Picking a crystal with a set mean nearest-neighbour distance from crystals of space group Pm-3m

Which of these 10 crystals of space group Pm-3m has a mean nearest-neighbour distance of 2.3182 Å, give or take 0.0200 Å? One candidate at a time, LDA calculations in GPAW 26.7.0 answer that.

Already known for every crystal is the mean atomic mass, given in the table below.

```
candidate  mean atomic mass (u)
NbSe                         86
Ca3ZnO4                      31
Ca3PbO                       69
Sc3InN                       53
Se                           79
Sc3TlC                       70
Sr3AsN                       70
Sc3PbC                       71
Sn                          119
Y3PbC                        97
```

For crystals of space group Pm-3m, earlier results suggest that a higher mean atomic mass usually comes with a larger mean nearest-neighbour distance, so the choice follows that trend.

A first run on Ca3PbO yields 2.5648 Å. Since the result is above the target, I picked Ca3ZnO4, with a lower mean atomic mass of 31 u, and got 2.3046 Å. With that, the search is over, since this crystal meets the target within tolerance.